## Finding the thickness of a film with (101) faces for a target band gap in BaSrH4 (P4/mmm)

The task is to find the thickness of a film with (101) faces that gives BaSrH4 (P4/mmm) a band gap of 2.68 eV. The result may differ from the target by 0.07 eV. Each run uses HSEsol in VASP. All structures had already been relaxed with PBE. This is a different method from the one used for the values. The only settings that can be computed are 3.5, 7.1, 10.6 and 14.1 Å.

The first run is at 3.5 Å. It gives 3.39 eV.

With the starting setting at the edge of what is available and its result above the target, the search can only proceed in one direction. It moves to 7.1 Å, where the calculation returns 2.70 eV.

That meets the target of 2.68 eV. No further runs are needed.